### Shear strain ε_xy as a handle on the band gap of Li2Se (antifluorite)

Task: find the shear strain ε_xy at which the band gap of Li2Se (antifluorite) reaches 2.82 eV, within 0.01 eV. Each trial is a PBEsol calculation in the unnamed code. The settings that can be run are 0, +0.29, +0.57, +0.86, +1.14, +1.43, +1.71 and +2 %, and nothing in between.

A first calculation at +0.29 % yields 2.80 eV.
This is too low, and a single run does not show which way to go, so a second run is made at 0 %. It gives 2.82 eV.
That is close enough to 2.82 eV to lie within the tolerance, so the search stops after two runs.